The question here is which biaxial strain in the (0001) plane gives WSe2 (P6_3/mmc) a minimum direct gap of 1.10 eV, within 0.02 eV. We calculate the minimum direct gap with PBE+D3(BJ), using GPAW. For this question, the available settings are 0, +1.5, +3 and +4.5 %, and we cannot compute any values in between.

We start at 0 % and obtain 1.57 eV. I start at one end of the range, and the result is too high. This leaves settings on one side only. With +3 %, the value becomes 1.23 eV. The last two runs suggest, by a straight line, that the target lies at about +4.1 %. We therefore run at +4.5 %, the closest available choice, and get 1.10 eV. The result falls within the tolerance, so no further run is needed.